### A search of crystals that contain hafnium for a given effective electron mass

Among 9 crystals that contain hafnium, one is to be found whose effective electron mass equals 0.357 mₑ within a tolerance of 0.040 mₑ. The candidates are calculated one after another, with WC in SIESTA. All structures used here had been relaxed beforehand, with PBE. For each candidate, the band gap has been calculated previously. These values are collected in the table.

| candidate | structure | band gap (eV) |
|---|---|---|
| Zr2HfSiO8 | I-4 | 3.953 |
| HfO2 | P2_1/c | 3.837 |
| CaHfO3 | cubic perovskite | 3.550 |
| Ba2SrHf3O9 | P-3m1 | 3.463 |
| Mg2HfTiO6 | Fm-3m | 1.194 |
| Ba4Hf5PbO15 | P4/mmm | 3.251 |
| HfTiPb2O6 | P4/mmm | 1.658 |
| BaCaHf2O6 | P4/mmm | 3.463 |
| ZrHf3O8 | P-1 | 4.294 |

For crystals that contain hafnium, earlier results indicate that the effective electron mass is mostly larger where the band gap is larger. This trend is used in choosing the next candidate.

The first candidate is Ba4Hf5PbO15, and its effective electron mass is found to be 1.021 mₑ. As the result is too high, HfTiPb2O6 is taken next, its band gap of 1.658 eV being smaller. The calculation gives 0.750 mₑ. Since the result exceeds the target, the next candidate should have a smaller band gap. Mg2HfTiO6 is chosen (1.194 eV), and 0.278 mₑ is obtained. On the basis of the results obtained and the rule used to guide the search, the required crystal is expected to have a band gap between 1.194 eV and 1.658 eV. None of the candidates not yet calculated falls within this interval. The closest value found is that of Mg2HfTiO6, 0.278 mₑ, and the search is therefore ended after three runs.